Search among crystals that contain yttrium for a target Debye temperature

The Debye temperature of 16 crystals that contain yttrium is calculated one by one with PET-OMat-S in UPET 0.3.1 until one comes to 266.39 K within 20.00 K. The table lists the mean nearest-neighbour distance of every candidate, taken from earlier calculations.

```
candidate           mean nearest-neighbour distance (Å)
YNi2Pt3 (Cmmm)                                   2.6211
YSc2InN4 (Cmmm)                                  2.3252
Y3HfN4 (Cmmm)                                    2.3475
Y4MgScIr2 (R-3m)                                 3.0587
YSc3InN5 (R3m)                                   2.2988
Y3AlInN5 (R3m)                                   2.3393
YAlN2 (R-3m)                                     2.2165
Y2ScAl2InN6 (C2/m)                               2.1789
Y3Sc2AlN6 (P2/m)                                 2.2763
Y3In4N7 (C2/m)                                   2.3704
LaYRh6Sn4 (P6/mmm)                               2.7725
CaY2Ge2 (P4/mbm)                                 2.8676
LiY2MgNi (Cmmm)                                  2.7947
YSc2Al3N6 (Cm)                                   2.0969
YAlGaN3 (Cc)                                     1.9719
YSc2N3 (I4/mmm)                                  2.2329
```

In earlier results for crystals that contain yttrium, those whose mean nearest-neighbour distance is larger mostly have a lower Debye temperature. The selection follows this rule, restricted to crystals that contain yttrium. The first candidate is YAlN2, with a Debye temperature of 579.79 K. The result exceeds the target. Next is LaYRh6Sn4, whose mean nearest-neighbour distance is larger at 2.7725 Å, and it gives 318.86 K. By linear estimate from the last two results, the target lies near a mean nearest-neighbour distance of 2.8843 Å. The closest remaining candidate, CaY2Ge2 at 2.8676 Å, gives 314.31 K. The next candidate, Y4MgScIr2, has a larger mean nearest-neighbour distance of 3.0587 Å and gives 209.00 K. The search did not find the wanted crystal. Its mean nearest-neighbour distance should fall between 2.8676 Å and 3.0587 Å, going by the rule followed and the results from four runs. No candidate left untried lies in that interval. The closest result was for CaY2Ge2, with 314.31 K.